### Search over strain along [100] under uniaxial stress for a target density of SiGe3 (P-4m2)

This section finds the strain along [100] under uniaxial stress giving SiGe3 (P-4m2) a density of 4.654 g/cm³, within 0.004 g/cm³, using Tersoff calculations in LAMMPS. The permitted settings are -1.5, -0.75, 0, +0.75 and +1.5 %. No other values can be requested.

Starting value: 4.696 g/cm³ at −1.5 %. 0 % is chosen next. The value so far is too high, and stretching a crystal usually lowers its density. The run with 0 % gives 4.655 g/cm³. This is within the tolerance, and the search ends.